### ZrHfWMo3 (R3m): finding the biaxial strain in the (0001) plane that gives the wanted volume per atom

At what biaxial strain in the (0001) plane does the volume per atom of ZrHfWMo3 (R3m) reach 18.288 Å³, within 0.050 Å³? We answer this with PBEsol calculations in the unnamed plane-wave code. Pick from -3, -1.5, 0, +1.5 and +3 %. Those are the only settings we can run.

At 0 %, the first run gives 17.758 Å³. The last value was too low. Since stretching a crystal usually gives it more volume, the right move is toward +1.5 %. The result there is 18.022 Å³. A straight line through the last two points meets the target at roughly +3.0 %. So we try +3 % next. The result is 18.290 Å³. This is close enough to the target of 18.288 Å³, and we stop after three runs.